We want to find the strain along [0001] under uniaxial stress at which AlInAs2 (P3m1) has a volume per atom of 25.63 Å³, give or take 0.03 Å³. To get there, we run PET-OMAD-S in UPET 0.3.1. The runs are limited to 0, +1.2, +2.4 and +3.6 %, with nothing in between.

Starting at 0 %, we get 25.48 Å³. So far the result is too low. The physics helps here: stretching a crystal usually gives it more volume. Following that, we pick +1.2 %, which comes out at 25.64 Å³. This is close enough to 25.63 Å³, within the tolerance, so the search is done after two runs.